# Screening crystals of space group Cm by bulk modulus

Which of 10 crystals of space group Cm has a bulk modulus of 51.2 GPa, within 4.0 GPa? The bulk modulus is calculated with PBEsol in VASP 6.6.1, one candidate at a time.

For each candidate, the mean nearest-neighbour distance is known from earlier calculations:

```
candidate   mean nearest-neighbour distance (Å)
Zn6Te5Se                                   2.55
AlGaInAs3                                  2.48
Y2SiGeO7                                   1.78
Al4GaAsP4                                  2.37
LuGaO3                                     1.88
Mg3ZnSe4                                   2.51
Mg2ZnHgTe4                                 2.71
AlGaInP3                                   2.39
MgZn3O4                                    1.97
Al4SbAs2P                                  2.44
```

Within crystals of space group Cm, earlier results link a larger mean nearest-neighbour distance to a lower bulk modulus in most cases. Candidates are chosen with this in mind.

Candidate 1, Al4GaAsP4, yields 83.4 GPa. The result exceeds the target. Moving to a larger mean nearest-neighbour distance, we take Mg2ZnHgTe4 (2.71 Å), which gives 40.2 GPa. A straight line through the last two results puts the target at a mean nearest-neighbour distance of about 2.62 Å. Of the remaining crystals, Zn6Te5Se comes nearest (2.55 Å) and gives 52.6 GPa. This value matches the target of 51.2 GPa within the tolerance, so the search ends with this crystal.